At which pressure does the mean nearest-neighbour distance of Ca2ZrTiO6 (P4/mmm) come to 2.0947 Å, within 0.0020 Å? We answered this with PBE calculations in VASP. Only 0, 3, 6 and 9 GPa are available as settings for the runs.

A first calculation at 0 GPa yields 2.1262 Å. It is known that pressure usually brings the atoms closer together. The result so far was too high, so the next setting was 6 GPa. This gave 2.1044 Å. The linear estimate is 8.7 GPa. The nearest setting we can use is 9 GPa. It gives 2.0945 Å. This lies within the tolerance, which ends the search after three runs.